Calculations with PBEsol in VASP 6.6.1 determine at which biaxial strain in the (100) plane the Fermi velocity of Fe2CoNi (P4/mmm) reaches 2.30 ×10⁵ m/s, to within 0.01 ×10⁵ m/s. No setting other than -1, -0.5, 0, +0.5 and +1 % can be run.

The search starts at 0 %, which gives 2.33 ×10⁵ m/s.

This is too high, and a single run does not show which way to go. A second run at +1 % gives 2.27 ×10⁵ m/s.

By a linear estimate the target lies at about +0.50 %. The run at +0.5 %, the nearest setting, gives 2.30 ×10⁵ m/s.

This is within the tolerance, so the search ends.